For TiMo (Cmmm), I determine with LDA calculations in Quantum ESPRESSO 7.5 the biaxial strain in the (001) plane at which the density comes to 8.073 g/cm³ within 0.010 g/cm³. I could only run calculations at -1.5, -0.75, 0, +0.75 and +1.5 %, so the answer is restricted to these settings.

At +0.75 %, the first calculation yields 7.916 g/cm³. At this point my result was too low. It is known that stretching a crystal usually lowers its density, so the next setting I chose was −0.75 %, and it yielded 8.022 g/cm³. A linear estimate from the last two points gives about −1.47 %. I therefore run at −1.5 %, the nearest available setting, and get 8.070 g/cm³. The result agrees with 8.073 g/cm³ within the tolerance, which concluded the search. In total I made three runs.